Which of 12 crystals of space group R3 has a maximum zone-centre phonon frequency without LO shift of 582.05 cm⁻¹ within 10.00 cm⁻¹? Candidates calculated in turn with PBE using the unnamed plane-wave code. Mean nearest-neighbour distance for each candidate, from earlier calculations:

```
candidate   mean nearest-neighbour distance (Å)
Y2ScAlO6                                   2.04
LuGa3O6                                    1.98
Sc2AlInO6                                  2.00
Mg5ZnO6                                    1.99
ScAl2GaO6                                  1.93
Sc2AlN3                                    2.00
Sc3GaIn2N6                                 2.06
Mg5ZnSe6                                   2.55
Mg2ZrSiO6                                  1.89
Sc3Al2GaN6                                 1.96
ZnCdSn2O6                                  2.08
Mg5ZnS6                                    2.42
```

The choice of candidates relies on earlier results for crystals of space group R3, in which a larger mean nearest-neighbour distance has mostly come with a lower maximum zone-centre phonon frequency without LO shift.

Began with Mg5ZnSe6, which gives 290.56 cm⁻¹. Below target, so smaller mean nearest-neighbour distance next: ZnCdSn2O6, mean nearest-neighbour distance 2.08 Å, gives 579.98 cm⁻¹. That meets the target of 582.05 cm⁻¹, so this crystal is the one looked for. Stopped after two runs.